**A search among crystals with the zinc-blende structure for a given maximum zone-centre phonon frequency without LO shift**

Which of 11 crystals with the zinc-blende structure has a maximum zone-centre phonon frequency without LO shift of 503 cm⁻¹, within 20 cm⁻¹? To find out, we calculate the maximum zone-centre phonon frequency without LO shift of one candidate after another with PET-OMat-S+D3(BJ) in UPET 0.3.1.

Each candidate's mean atomic mass, which is known beforehand, is given below.

| candidate | mean atomic mass (u) |
|---|---|
| CdSe | 96 |
| InSb | 118 |
| ScN | 29 |
| ZnO | 41 |
| GaSb | 96 |
| ZnTe | 96 |
| HgTe | 164 |
| CdS | 72 |
| TiC | 30 |
| InN | 64 |
| SnC | 65 |

Among crystals with the zinc-blende structure, a higher mean atomic mass has mostly gone together with a lower maximum zone-centre phonon frequency without LO shift in earlier results. The search uses this as a guide. The search begins with InSb. Its calculated maximum zone-centre phonon frequency without LO shift is 168 cm⁻¹. This is too low, so a crystal with a lower mean atomic mass is next: ZnO, whose mean atomic mass is 41 u. It gives 378 cm⁻¹. The result lies below the target. We therefore move to a lower mean atomic mass and calculate ScN (29 u), which yields 500 cm⁻¹. This crystal therefore meets the requirement, which completes the search.